Among 13 crystals that contain carbon, we searched for one with a density of 6.2 g/cm³, within 0.2 g/cm³, calculating one candidate at a time with UPET at the PET-OMat-S level.

The table below gives the known mean atomic mass for all candidates.

```
candidate             mean atomic mass (u)
ZrNb3C2N2 (P3m1)                        53
Zr7HfC6N2 (C2/m)                        57
Nb4C5 (I4/m)                            48
Ta3NbC3 (R3m)                           96
Ti5C2N3 (I4/mmm)                        31
Hf2Ti2CN3 (R3m)                         63
ScWC2 (P6_3/mmc)                        63
Ge3C (P3m1)                             57
SiCN2 (Pmn2_1)                          17
NbWSi2C4 (P3m1)                         48
Sc2Fe3Ru3C2 (P-4m2)                     58
Mg2Sc2GaInC4 (I-42m)                    37
Mo3Si3C5 (Cm)                           39
```

Earlier results for crystals that contain carbon show that those with a higher mean atomic mass mostly have a higher density. This guides the choice among the candidates. For the first candidate, Mg2Sc2GaInC4, the calculation gives 3.9 g/cm³. The value lies below the target, and the next candidate, ZrNb3C2N2, has a higher mean atomic mass of 53 u. It yields 7.7 g/cm³. The value lies above the target, and the next candidate, Nb4C5, has a lower mean atomic mass of 48 u. It yields 6.5 g/cm³. With the result above the target, we turned to Mo3Si3C5, whose mean atomic mass of 39 u is lower, and found 6.2 g/cm³. With this result, the search has found the crystal it was looking for, after four runs.